The task is to find, among 12 crystals that contain tellurium, a crystal whose effective electron mass is 0.35 mₑ, to within 0.02 mₑ. Each candidate is calculated in turn with PBEsol in VASP. Each candidate's band gap has been calculated before, and the values are summarised below.

\begin{tabular}{lrr}
\hline
candidate & structure & band gap (eV) \\
\hline
AlGa3TeSeS2 & P1 & 1.299 \\
Zn5Te2S3 & C2 & 1.480 \\
Al3GaAg4Te4Se4 & C2 & 0.735 \\
CaMg2CdTe4 & Cm & 1.780 \\
NaY3TeSeS3 & P-6 & 1.336 \\
MgZnHgTe3 & C222\_1 & 0.829 \\
AgBiTeSe & R3m & 0.514 \\
Mg2ZnCd3Te6 & P31m & 1.222 \\
Zn3Cd3Te5Se & Cm & 0.309 \\
Zn4Te3S & P-43m & 1.021 \\
Ta2Te2O9 & Fdd2 & 2.748 \\
Cd4Te3Se & P-4m2 & 0.516 \\
\hline
\end{tabular}

For crystals that contain tellurium, a larger band gap has mostly gone together with a larger effective electron mass in earlier results. We use this to decide which candidate to try. Our first choice is Ta2Te2O9, and its effective electron mass turns out to be 0.91 mₑ. This is above the target. A smaller band gap should help. AlGa3TeSeS2 has a band gap of 1.299 eV, and its result is 0.35 mₑ. With this result the search ends: this crystal is the one that was looked for.